Which strain along [001] under uniaxial stress brings the uniaxial stress of Al3Fe5 (Cmmm) to 2.458 GPa, give or take 0.500 GPa? The calculations below, done with LDA in the unnamed plane-wave code, settle it. The available runs are at -1.5, -0.75, +0.75 and +1.5 %, and computing at any other setting was not possible.

A first run at -1.5 % yields -5.305 GPa. So far the result is too low, and more stretching needs more tensile stress. That points to +0.75 %, and running it gave 2.559 GPa. This one is within tolerance: 2.559 GPa at +0.75 %. That makes two runs in all.